Among crystals that contain aluminium, one crystal with the wanted density

Among 11 crystals that contain aluminium, the search is for a crystal with a density of 2.32 g/cm³, allowing 0.10 g/cm³. Each candidate's density is computed in turn with PBE in VASP. As a guide, the following table gives the mean atomic mass of each crystal, already known.

| candidate | structure | mean atomic mass (u) |
|---|---|---|
| Lu3AlN4 | P4/mmm | 75.99 |
| AlB3P4 | Cm | 22.91 |
| AlIn2Sb3 | P4/mmm | 103.65 |
| Hf2Al3B | Pmmm | 74.79 |
| Li2AlO2 | R-3m | 14.57 |
| Mn2AlCu3 | P6/mmm | 54.58 |
| Al2C3 | P6/mmm | 18.00 |
| Y3AlN4 | P4/mmm | 43.72 |
| Ti2AlN3 | P6/mmm | 27.46 |
| La2AlF | P4/mmm | 80.95 |
| Al2C3 | P-6m2 | 18.00 |

Previous results for crystals that contain aluminium reveal that the mean atomic mass and the density tend to rise together, those with a higher mean atomic mass mostly having a higher density. This helps to narrow the search.

Beginning with AlIn2Sb3, the density is found to be 5.36 g/cm³. With the value above the target, Mn2AlCu3 is chosen for its lower mean atomic mass of 54.58 u. Its result is 3.71 g/cm³. The result exceeds the target, and the search turns to a lower mean atomic mass. The choice is Ti2AlN3, at 27.46 u, which yields 4.00 g/cm³. Here the rule of thumb fails: Ti2AlN3 moves the result away from the target, showing that the mean atomic mass does not tell the whole story. The search carries on. Since the value is too high, the next candidate should have a lower mean atomic mass. Li2AlO2, with 14.57 u, gives 2.31 g/cm³. The result identifies this crystal as the one sought, which concludes the search.